The aim here is to find the strain along [010] under uniaxial stress at which In5As2P3 (Cm) has a mean nearest-neighbour distance of 2.5658 Å, within 0.0003 Å, using PBEsol calculations in VASP. Runs are possible at -2.4, -1.2, 0, +1.2 and +2.4 % and at no other setting.

We start at 0 %, which gives 2.5629 Å. Because stretching a crystal usually moves its atoms apart and the current value is too low, the workflow selects +1.2 % as the next setting. It returns 2.5652 Å. The change was in the right direction but too small, so we go further, to +2.4 %, which yields 2.5666 Å. The workflow reports no suitable setting. The target, 2.5658 Å, falls between the results of the adjacent settings +1.2 % and +2.4 %, and neither is within the tolerance. +1.2 % is the closer, giving 2.5652 Å. A linear estimate puts the crossing at about +1.7 %.